This part looks for a crystal among 11 sheets that contain tungsten whose effective hole mass is 0.789 mₑ, with a tolerance of 0.030 mₑ. Candidates are calculated one after the other with rev-vdW-DF2, using VASP 6.6.1.

The band gap of each candidate is already known from earlier calculations and is listed in the table below.

| candidate | form | band gap (eV) |
|---|---|---|
| WSe2 | single layer | 1.62 |
| W2Te3Se | single layer | 1.20 |
| W2TeSe3 | single layer | 1.44 |
| W2Se3S | single layer | 1.63 |
| W3Se2S4 | single layer | 1.81 |
| WS2 | 3 layers | 1.21 |
| WMoO6 | single layer | 1.16 |
| WMoSeS3 | single layer | 1.75 |
| W2SeS3 | single layer | 1.79 |
| WMo3O12 | single layer | 1.12 |
| WMoTeSe3 | single layer | 1.31 |

Among sheets that contain tungsten, the effective hole mass has mostly been found to decrease as the band gap becomes larger in earlier results, so this helped decide which candidate to try next.

The first candidate is W3Se2S4, and its effective hole mass comes out as 0.454 mₑ. Since the result is below the target, a crystal with a smaller band gap is chosen next. This is W2TeSe3, whose band gap is 1.44 eV, and it gives 0.475 mₑ. The result lies below the target, so WMoO6 is tried next, as its band gap is smaller (1.16 eV). It gives 1.201 mₑ. A linear estimate points to a band gap of about 1.32 eV. Among the remaining crystals, WMoTeSe3 is closest (1.31 eV). For it, 0.591 mₑ is found. The last two results give a straight line. The target lies at a band gap of about 1.26 eV. Of the candidates left, WS2 is closest (1.21 eV). It gives 0.804 mₑ. This matches the target of 0.789 mₑ within the tolerance, so the search among the crystals ends here.